On the pressure required for a chosen lattice parameter a in Sc3AlInN5 (R3m)

At which pressure does the lattice parameter a of Sc3AlInN5 (R3m) come to 3.1489 Å, within 0.0020 Å? This question is addressed by r2SCAN calculations performed with VASP. No settings other than 0, 2, 4 and 6 GPa were included in the calculations.

The search begins at 0 GPa, where the value is 3.1622 Å. The present value is too high. Because pressure usually shortens the lattice parameters, the appropriate next setting is 2 GPa, and this yields 3.1527 Å. Although the last step approached the target, it fell short, so a run further on, at 6 GPa, is made. This yields 3.1348 Å. The target lies between the results at 2 GPa and 6 GPa, so the next run is at 4 GPa, which yields 3.1436 Å. No admissible setting is found: 2 GPa and 4 GPa are neighbouring settings whose results bracket 3.1489 Å, but neither lies within the tolerance. The nearest result, 3.1527 Å, is obtained with 2 GPa, and a straight line between the two results reaches the target at about 2.8 GPa.